This search covers 9 films with (11-20) faces. The goal is a surface energy of 1.913 J/m², within 0.070 J/m². Each candidate is calculated in turn with PBE in the unnamed code. Earlier calculations give the mean nearest-neighbour distance for every candidate. They are listed here.

```
candidate            crystal structure    film  mean nearest-neighbour distance (Å)
Cd2Hg2Te3Se(11-20)                 R3m   6.9 Å                                2.754
LiGaTe2(11-20)                     R3m  15.4 Å                                2.604
Bi(11-20)                         R-3m   6.9 Å                                2.953
BaSi2(11-20)                 CdI2 type   8.2 Å                                2.762
Ga3SbAs2(11-20)                   P3m1  10.4 Å                                2.509
Zn2Hg2TeSe2S(11-20)                R3m   8.6 Å                                2.480
HfVWC3(11-20)                     P3m1   4.7 Å                                2.083
TaW2N3(11-20)                    P-6m2   5.8 Å                                2.097
Ag2F(11-20)                  CdI2 type   6.1 Å                                2.454
```

Candidates are chosen with one trend in mind. In earlier results for films with (11-20) faces, those with a larger mean nearest-neighbour distance mostly show a lower surface energy. For Ga3SbAs2(11-20), the first candidate, the surface energy is 0.462 J/m². The result is below the target. The next candidate should have a smaller mean nearest-neighbour distance. That is HfVWC3(11-20), at 2.083 Å, which gives 2.950 J/m². The value is too high. The next crystal, Ag2F(11-20), has a larger mean nearest-neighbour distance of 2.454 Å. The result is 0.594 J/m². The value is too low. The next crystal, TaW2N3(11-20), has a smaller mean nearest-neighbour distance of 2.097 Å. The result is 1.932 J/m². This matches the target of 1.913 J/m² within the tolerance. The search ends with this crystal.